**Solution: the share of P replaced by As needed for a given lattice parameter a of InP3 (R-3m)**

At which share of P replaced by As does the lattice parameter a of InP3 (R-3m) reach 7.633 Å, within 0.002 Å? Calculations with MACE-MPA-0 in MACE answer this. We are restricted to runs at 0, 4.17, 8.33 and 16.67 %.

A first run is made at 16.67 %, and it gives 7.657 Å. Next comes 8.33 %, which gives 7.634 Å. It is chosen because the first run, made at the extreme setting, gave a value that was too high, so only settings on the opposite side are left to try. No more runs are needed, since this result is within the tolerance of the target.